Li2FeTe2 (P-4m2): setting the mean nearest-neighbour distance by biaxial strain in the (001) plane

The question is which biaxial strain in the (001) plane brings the mean nearest-neighbour distance of Li2FeTe2 (P-4m2) to 2.738 Å, within 0.001 Å. Calculations with PBE in Quantum ESPRESSO 7.5 answer it. Runs are possible only at -1, -0.5, 0, +0.5 and +1 %.

First setting: 0 %. Result: 2.730 Å. The value so far is too low. It is known that stretching a crystal usually moves its atoms apart. This points to +0.5 %. The run there gave 2.734 Å. A straight line through the last two results points to roughly +1.00 %. The next run uses +1 %, the nearest setting. It yields 2.738 Å. This is within the tolerance. The search ends.